### Selecting among crystals that contain cobalt by elastic constant C44

Among 12 crystals that contain cobalt, the one with an elastic constant C44 of 122.26 GPa, within 3.00 GPa, was sought by calculating one candidate after another with PET-OMat-S in UPET 0.3.1.

Previous calculations supply the volume per atom for all candidates, listed in the table that follows.

```json
[
  {"candidate": "Co3Ni2W2", "structure": "I4mm", "volume per atom (Å³)": 12.4},
  {"candidate": "Ta8Co", "structure": "I4/mmm", "volume per atom (Å³)": 17.4},
  {"candidate": "Co2NiRu", "structure": "P3m1", "volume per atom (Å³)": 11.7},
  {"candidate": "Al3CoNiIr", "structure": "P3m1", "volume per atom (Å³)": 12.6},
  {"candidate": "Fe2Co2Au3", "structure": "I4mm", "volume per atom (Å³)": 14.4},
  {"candidate": "CoMo3", "structure": "P4/mmm", "volume per atom (Å³)": 14.7},
  {"candidate": "Co2NiIr", "structure": "P-6m2", "volume per atom (Å³)": 12.1},
  {"candidate": "Li6CoPb2", "structure": "P-62m", "volume per atom (Å³)": 18.7},
  {"candidate": "LaCoCuSi2", "structure": "I-4m2", "volume per atom (Å³)": 16.6},
  {"candidate": "Co3Cu", "structure": "P4/mmm", "volume per atom (Å³)": 11.1},
  {"candidate": "MnCoNi3Pd3", "structure": "P4mm", "volume per atom (Å³)": 12.9},
  {"candidate": "Lu2Al8Co", "structure": "P4/mmm", "volume per atom (Å³)": 17.5}
]
```

For crystals that contain cobalt, previous results indicate that the elastic constant C44 is mostly lower when the volume per atom is larger, and the search made use of this.

The first candidate is Co3Ni2W2, whose elastic constant C44 comes out as 117.88 GPa. To raise the value, the search moves to a smaller volume per atom and takes Co2NiIr (12.1 Å³), which gives 85.28 GPa. The result for Co2NiIr moved away from the target, against the rule of thumb, so the volume per atom is evidently not all that counts. The search goes on. Since the result lies below the target, the next candidate has a smaller volume per atom. It is Co3Cu, at 11.1 Å³, and it gives 123.48 GPa. This is the crystal that was sought, and the search ends here.